## Search over number of layers for a given minimum direct gap of MoS2 (R3m)

For MoS2 (R3m), we look for the number of layers at which the minimum direct gap equals 1.691 eV within a tolerance of 0.010 eV. The answer is found by running r2SCAN+rVV10 calculations in the unnamed code at several settings. Calculations in this data set can be run only at 1, 2, 3 and 5 layers, and no intermediate settings are available.

The initial run is made at 1 layer and gives 1.808 eV. The search began at one end of the settings, where the result turned out too high. Only one direction was left open after that, and the following run, at 2 layers, gave 1.748 eV. The previous step was in the right direction but too small. A run further on, at 5 layers, returns 1.574 eV. The target now lies between the results at 2 layers and 5 layers, so the next run is at 3 layers, between the two, and gives 1.689 eV. The result falls within the tolerance around the target 1.691 eV, which ended the search after four runs.